### The minimum direct gap across crystals of three elements: looking for a given value

Among 15 crystals of three elements, one with a minimum direct gap of 1.907 eV is wanted. Results within 0.200 eV count as a match. The minimum direct gap comes from r2SCAN calculations in GPAW, done for one candidate after another. Each candidate has a known mean atomic mass. These values are given below.

| candidate | mean atomic mass (u) |
|---|---|
| Cs2NiF6 (Fm-3m) | 49 |
| TiGeO4 (P-42_1m) | 31 |
| Na2PtI6 (Fm-3m) | 111 |
| Si2CO6 (C222) | 18 |
| ZrTi3O8 (Immm) | 30 |
| GeClF (P4/nmm) | 42 |
| KAgO (I4/mmm) | 54 |
| TeSeO4 (Ima2) | 45 |
| Zr7P4O8 (P-1) | 47 |
| Na3YCl6 (P2_1/c) | 37 |
| Mg3ZnS4 (P3m1) | 33 |
| LiSbS2 (P3m1) | 48 |
| LuScO3 (P3m1) | 54 |
| GaInAs2 (Aem2) | 84 |
| CdPbSe2 (I4/mcm) | 119 |

Among crystals of three elements, a higher mean atomic mass mostly goes with a smaller minimum direct gap. This is known from earlier results. It helps us choose the next candidate.

The search begins with GeClF. Its minimum direct gap is 3.250 eV. This is too high. The next choice is KAgO, which has a higher mean atomic mass of 54 u. Its result is 2.034 eV. This crystal meets the target. No further candidates need to be checked.